This search looks for the strain along [0001] under uniaxial stress at which SrMg2As2 (P-3m1) has a lattice thermal conductivity at 300 K of 6.49 W/(m K), within 0.08 W/(m K). Each run uses PET-OMAD-S in UPET. Runs are available only at 0, +1.5, +3 and +4.5 %.

Run one is at +4.5 % and gives 4.82 W/(m K). The starting setting was the most extreme one available. Its value fell short of the target. Settings on the far side do not exist, so the search moved the other way. With +1.5 %, the value is 5.97 W/(m K).

The last two runs, joined by a straight line, point to about +0.1 %. The next run is at 0 %, the nearest setting. It gives 6.48 W/(m K). No further runs are needed. The tolerance is met.